We seek, among 10 crystals that contain gallium, a crystal whose longitudinal speed of sound equals 4.6 km/s to within 0.2 km/s. Each candidate is computed in turn with SevenNet-l3i5 in SevenNet. Each candidate's mean atomic mass, available beforehand, is tabulated below.

```
candidate          mean atomic mass (u)
Sc4AlGaN6 (C2/m)                     30
K8NbGaO8 (C2/m)                      34
Ga4Sb2AsP (R3m)                      79
MgGaIn2 (I-4m2)                      81
ScGa2InS6 (P-3m1)                    49
Al2Ga2GeO8 (Cm)                      30
Al4GaBi3O12 (R3)                     50
MgZnGa4O8 (F-43m)                    35
AlGa2InSb3As (Cm)                    90
Zn3Ga2O6 (R3m)                       39
```

Earlier results for crystals that contain gallium indicate that those with a higher mean atomic mass mostly have a lower longitudinal speed of sound, which is used to guide the search.

For MgZnGa4O8, the first candidate, the calculated longitudinal speed of sound is 6.9 km/s. Next is Ga4Sb2AsP, whose mean atomic mass of 79 u is higher. Its result is 4.0 km/s. Next is Al4GaBi3O12, whose mean atomic mass of 50 u is lower. Its result is 5.7 km/s. Combining the completed calculations with the search criterion places the mean atomic mass of the sought crystal between 50 u and 79 u. None of the untested candidates lies within this window. Among the crystals computed so far, Ga4Sb2AsP came closest, with 4.0 km/s.